Calculations with HSE06@PBE, performed in GPAW, are used to determine the biaxial strain in the (001) plane at which PbZrO3 (P4mm) attains a minimum direct gap of 3.613 eV, within 0.010 eV. The crystal structures were relaxed beforehand with PBEsol, a different method from the one used for these values. Results may be obtained at -0.75, 0, +0.75 and +1.5 %, but not at intermediate or other settings.

At 0 %, the first run yields 3.683 eV. The result exceeds the target, but one run does not indicate the direction of change. A second run at +1.5 % gives 3.543 eV. A linear estimate from the last two runs places the target near +0.75 %. The closest available setting is +0.75 %, which gives 3.610 eV. This satisfies the tolerance. In total the search comprised three runs.